The lattice parameter c of Ti3TaSi4 (Pmmm) should come to 7.5448 Å, within 0.0010 Å. I searched for the pressure that does this, using PBEsol in GPAW 26.7.0. Keep in mind that the settings are limited to 0, 1.5, 3 and 4.5 GPa.

I began with a run at 0 GPa. It came out at 7.5605 Å.

The value is too high. From physics, pressure usually shortens the lattice parameters. So the next run uses 3 GPa. The result is 7.5442 Å. This lies within the tolerance of the target. The search took two runs.